For C4S3N5 (P-1), the pressure is sought at which the density equals 2.37 g/cm³ within a tolerance of 0.02 g/cm³. The calculations use rVV10 in the unnamed code. At settings other than 0, 1, 2 and 4 GPa, no runs could be done.

Starting at 0 GPa, one obtains 2.19 g/cm³.

It is known that pressure raises the density. With the current value too low, the search therefore moves to 1 GPa, where the result is 2.29 g/cm³.

By a linear estimate based on the last two runs, the target lies at about 1.8 GPa. The next run is therefore at 2 GPa, with the result 2.37 g/cm³.

The deviation from the target is now within the tolerance, and the search is concluded.